Among 10 films with (11-20) faces that contain tin, I searched for an ionisation energy of 5.43 eV within 0.04 eV, running PBEsol in GPAW 26.7.0 for one candidate at a time. Each candidate already has a calculated band gap from earlier work. These are the values:

```
candidate            crystal structure                    film  band gap (eV)
SiGe4Sn(11-20)                    P3m1         8.2 Å, H-capped            0.9
Cs2SnF6(11-20)                   P-3m1                   9.4 Å            5.2
ZnSnBi2(11-20)                     R3m                   4.6 Å            0.3
CdSnP2(11-20)                     P3m1                   6.2 Å            0.1
Si2GeSn(11-20)                    P3m1         4.0 Å, H-capped            2.5
ZnSnTeC(11-20)                     R3m                   7.6 Å            0.5
MgSnSb2(11-20)                     R3m                   4.6 Å            0.8
GeSnSeS(11-20)                     R3m                   8.0 Å            0.7
Mg3Zn5Sn2O10(11-20)                  –  8 Å, Sn at the surface            1.8
Si3GeSn2(11-20)                   P3m1         8.2 Å, H-capped            1.0
```

Among films with (11-20) faces that contain tin, a larger band gap has mostly gone with a higher ionisation energy in earlier results, so the search uses that. The calculated ionisation energy of Si3GeSn2(11-20), the first candidate, is 4.52 eV. The result is too low. Si2GeSn(11-20), whose band gap is 2.5 eV and so larger, gives 5.42 eV. This crystal meets the target within the tolerance. Total: two runs.